**A crystal with the wanted minimum direct gap among crystals that contain tin**

We look for a crystal among 9 crystals that contain tin with a minimum direct gap of 3.187 eV, to within 0.200 eV. Each run covers one candidate, with GLLB-SC in GPAW. The structures used here had been relaxed with rev-vdW-DF2. The mean atomic mass of each candidate is already known:

```
candidate           mean atomic mass (u)
MgSnF4 (Pmn2_1)                     36.5
SiSnSe2F2 (Pmn2_1)                  57.1
SiSnS2F2 (Pmn2_1)                   41.5
CdSn5S6 (Cmm2)                      74.9
CdGeSn2O4 (Cm)                      60.8
PtSn3Se8 (C2/m)                     98.6
BaSnF4 (P4/nmm)                     55.3
SiSnP2 (R3m)                        52.2
SiSnTe2F2 (Pmn2_1)                  73.3
```

Earlier results for crystals that contain tin show that those with a higher mean atomic mass mostly have a smaller minimum direct gap. This guides the choice.

Starting with CdSn5S6, we obtain a minimum direct gap of 0.801 eV. This is too low, so next is a crystal with a lower mean atomic mass: SiSnP2, with 52.2 u. It gives 1.870 eV. Too low. We move to a lower mean atomic mass and take MgSnF4 (36.5 u), which gives 5.829 eV. The last two results, joined by a straight line, point to a mean atomic mass near 47.0 u. Among those left, SiSnS2F2 at 41.5 u is closest, and it gives 3.114 eV. That matches the target of 3.187 eV, so this crystal is the one sought. The search ends after four runs.